**Picking one of the films that contain selenium by its ionisation energy**

This page tracks a search through 8 films that contain selenium for an ionisation energy of 4.48 eV within 0.05 eV, with each candidate calculated separately in VASP at the PBEsol level. For each candidate, the mean nearest-neighbour distance is known from earlier work, and the table below summarises it.

```
candidate,crystal structure,film,mean nearest-neighbour distance (Å)
MgSe(001),rock salt,13.6 Å,2.68
TiSnSe4(110),Imma,5.2 Å,2.48
Pb3Te2Se(10-10),P-3m1,11.6 Å,3.00
ZnCd3Se2S2(11-20),R3m,10.3 Å,2.46
Mg5Zn5Te4Se6(11-20),–,"10 Å, Te at the surface",2.49
BaSe(001),rock salt,16.4 Å,3.24
Cd3Se2S(010),Cmc2_1,3.7 Å,2.50
ZrSeO(100),P4/nmm,9.1 Å,2.34
```

Since earlier results for films that contain selenium show that those with a larger mean nearest-neighbour distance mostly have a lower ionisation energy, we let the mean nearest-neighbour distance guide which candidate comes next.

A first calculation for Mg5Zn5Te4Se6(11-20) gives an ionisation energy of 5.75 eV. The target lies below this value. The next crystal should have a larger mean nearest-neighbour distance, and Pb3Te2Se(10-10), at 3.00 Å, is chosen. Its result is 4.55 eV. Because the result is too high, we choose BaSe(001) next, whose mean nearest-neighbour distance of 3.24 Å is larger. Its value is 4.26 eV. The search ends here without a match. Going by the results so far and the rule that guided the search, the crystal we are after should have a mean nearest-neighbour distance between 3.00 Å and 3.24 Å, but none of the candidates we have not yet tried falls in that range. The closest result came from Pb3Te2Se(10-10), at 4.55 eV.